A wanted longitudinal speed of sound among crystals that contain lead

Task: among 12 crystals that contain lead, find one with a longitudinal speed of sound of 3.55 km/s, within 0.07 km/s. I compute one candidate at a time, using PET-OMAD-S in UPET. I start from the volumes per atom calculated earlier for each candidate.

| candidate | structure | volume per atom (Å³) |
|---|---|---|
| Si14GePb | P-42m | 21.12 |
| MgSnPbSe3 | P3m1 | 25.04 |
| ZnPb3Se2S2 | I4/mmm | 24.95 |
| Ge2Pb | P-3m1 | 28.57 |
| InRuPb | Imma | 22.01 |
| Hg3PbSe4 | P-43m | 31.12 |
| CaPbS2 | P4/mmm | 24.24 |
| ZnPbAsP | I2_12_12_1 | 24.82 |
| Si4Ge6SnPb | Pm | 23.84 |
| PtPb | NiAs type | 21.96 |
| GePbSe2 | P4/mmm | 25.35 |
| ZnPbSe2 | R-3m | 22.91 |

Previous results for crystals that contain lead link volume per atom and longitudinal speed of sound. Those with a larger volume per atom mostly have a lower longitudinal speed of sound, and I choose on that basis.

1. CaPbS2 comes first. It gives 4.29 km/s.
2. Too high. Moving to a larger volume per atom, the next choice is MgSnPbSe3 (25.04 Å³), which yields 3.65 km/s.
3. The last two results, joined by a straight line, point to a volume per atom of about 25.16 Å³. I pick GePbSe2, at 25.35 Å³, and get 3.51 km/s.

That is the crystal sought. I needed three runs to find it.